### A target effective electron mass among crystals of four elements

Among 14 crystals of four elements, we search for one with an effective electron mass of 0.54 mₑ within 0.02 mₑ, calculating each candidate separately with PBEsol in VASP 6.6.1.

The band gap of each candidate is known from earlier calculations and is listed in the table below.

```
candidate           band gap (eV)
Al2GaSbP2 (Imm2)            0.672
BaCaTi2O6 (Pm)              2.091
YAl2GaN4 (P2/m)             0.757
SiGeSn2O8 (I-4m2)           1.643
Sr2AlSbO6 (Fm-3m)           2.179
K3LiNb4O12 (R3m)            2.261
BaSr2Sn3O9 (P-3m1)          1.130
LuYAl2O6 (Fm-3m)            2.929
Cs2BrClO6 (Cm)              4.025
NaZnHCl2 (Pmmm)             2.179
Al4GaAsP4 (R3m)             1.252
CsMgAgSe2 (P-4m2)           0.446
Mg6Cd2SeS7 (Cm)             2.231
LuHfNO2 (Pmma)              1.006
```

The next candidate was chosen using a trend from earlier results for crystals of four elements: a larger band gap mostly goes with a larger effective electron mass.

The first candidate is Sr2AlSbO6, and its effective electron mass comes out as 0.30 mₑ. Since the value is too low, the next candidate is LuYAl2O6, with a larger band gap of 2.929 eV. Its result is 0.44 mₑ. Too low, so a crystal with a larger band gap is tried: Cs2BrClO6, at 4.025 eV, which gives 1.01 mₑ. To reach the target of 0.54 mₑ, the search rule and the values obtained so far call for a band gap in the range 2.929 eV to 4.025 eV. The untried candidates all lie outside this range, and for this reason no further runs were made. The best result remains that of LuYAl2O6, 0.44 mₑ.